Among 10 crystals that contain tin, one with a band gap of 0.79 eV, within 0.10 eV, was searched for by calculating candidates one by one with r2SCAN in the unnamed plane-wave code. All calculations were performed on structures relaxed beforehand with PBE.

Each candidate's mean atomic mass, known in advance, appears in the table below.

```
candidate	structure	mean atomic mass (u)
Mg2ZrSnS6	R3	45.09
In4Au6SnBi	C2/m	164.07
GeSn5C4	I-4	71.42
InSn	Cmme	116.76
CdSnO3	Cm	55.82
GeSnTeSe	R3m	99.48
SiGe4SnN8	R3m	39.24
Zr2PtSnS8	C2/m	62.73
Ba3Zr2SnO9	Cmmm	57.14
ZrHf2SnO8	R3m	57.91
```

For crystals that contain tin, earlier results indicate that the band gap is mostly smaller where the mean atomic mass is higher. This served as a guide in the search.

With InSn as the first candidate, the band gap is 0.00 eV. The result falls short of the target. Moving to a lower mean atomic mass, we calculated GeSnTeSe (99.48 u) and obtained 0.53 eV. With the value below the target, we turned to GeSn5C4, whose mean atomic mass is lower at 71.42 u, giving 0.31 eV. For GeSn5C4, the value departs from the target despite the rule of thumb, showing that the mean atomic mass is not all that matters. We proceeded with the search. Next, ZrHf2SnO8 was chosen for its lower mean atomic mass of 57.91 u, since the previous value was too low. It yields 3.01 eV. Following the linear estimate of about 69.02 u for the mean atomic mass, the next candidate was Zr2PtSnS8 (62.73 u), which yields 0.79 eV. The search among crystals stopped here, with the sought crystal identified after five runs.